# Finding the strain along [0001] under uniaxial stress that gives In6WO12 (R-3) the wanted minimum direct gap

We look for the strain along [0001] under uniaxial stress that gives In6WO12 (R-3) a minimum direct gap of 2.60 eV, within 0.01 eV, using r2SCAN calculations in VASP 6.6.1. Keep in mind that calculations are possible at 0, +1.2, +2.4 and +3.6 % only.

The first run, at 0 %, gives 2.73 eV. Since the starting setting was an extreme one and its result came out too high, the search can only move in one direction. Trying +1.2 % gives 2.68 eV. From a linear estimate based on the last two runs, the target lies near +3.1 %. The closest setting we can use is +3.6 %, giving 2.60 eV. With 2.60 eV at +3.6 %, the search is finished after three runs.

The table below lists every run described above, in the order in which they were made.

```json
[
  {"strain (%)": 0, "minimum direct gap (eV)": 2.73},
  {"strain (%)": 1.2, "minimum direct gap (eV)": 2.68},
  {"strain (%)": 3.6, "minimum direct gap (eV)": 2.60}
]
```